Pressure required for a given lattice parameter a in KLuAg8Sb4 (C2/m)

Target: lattice parameter a of KLuAg8Sb4 (C2/m) equal to 16.168 Å, within 0.040 Å. The pressure needed is found from PBE calculations in the unnamed code. Only the settings 0, 1.5, 3, 4.5 and 6 GPa are available for calculation.

Starting at 0 GPa, a value of 16.876 Å is found. The value so far is too high. Since pressure usually shortens the lattice parameters, the next setting was taken on the side this indicates: 1.5 GPa, which gave 16.608 Å. The last two runs, joined by a straight line, put the target near 4.0 GPa. At 4.5 GPa, the nearest available setting, 16.175 Å is obtained. This falls within the tolerance, so no further settings were tried.